Calculations with PBEsol in GPAW seek the biaxial strain in the (110) plane at which the volume per atom of InSb (zinc blende) equals 35.0 Å³, within 0.1 Å³. Runs can be made at -1.6, -0.8, 0, +0.8 and +1.6 % only.

The first run, at 0 %, gives 34.3 Å³. The result so far was too low. Since stretching a crystal usually gives it more volume, the next run used +0.8 %. It gave 34.6 Å³.

A straight line through the last two runs reaches the target at about +1.87 %. The nearest available setting is +1.6 %. It gives 35.0 Å³. The result lies within the tolerance. No further runs were needed.